### Reaching a wanted band gap in SnS2 (P6_3mc): a scan of the pressure

The question here is which pressure brings the band gap of SnS2 (P6_3mc) to 1.87 eV within 0.04 eV. It is answered with DD-RSH-CAM calculations in VASP 6.6.1. Before these calculations, the structures were relaxed with a different method, r2SCAN+D3(BJ). The choice is limited to 0, 2, 4, 6 and 8 GPa, because runs were possible only at these settings.

At 0 GPa, the first calculation gives 2.36 eV. With the first run at the limit of the range and its value too high, only the settings on the far side were left to try. 2 GPa came next and gave 2.06 eV.

A linear estimate based on the last two runs points to about 3.3 GPa. We therefore run at 4 GPa, the closest available setting, and obtain 1.86 eV. The difference from the target is within the tolerance, and the search was complete after three runs.